The task here is to find the pressure at which the mean nearest-neighbour distance of Li2TiGeO5 (P4/nmm) comes to 1.7904 Å, within 0.0020 Å. We answer it by calculation with PBEsol in VASP. Calculations are available only at the following settings: 0, 5, 10 and 15 GPa.

The first run, at 0 GPa, gives 1.8084 Å. The value so far is too high. Since pressure usually brings the atoms closer together, the next setting lies on the side that corrects this, and it is 10 GPa. It gives 1.7790 Å.

The last two runs, joined by a straight line, point to roughly 6.1 GPa. At 5 GPa, the nearest available setting, the result is 1.7918 Å. With this result inside the tolerance, the search is complete. It took three runs.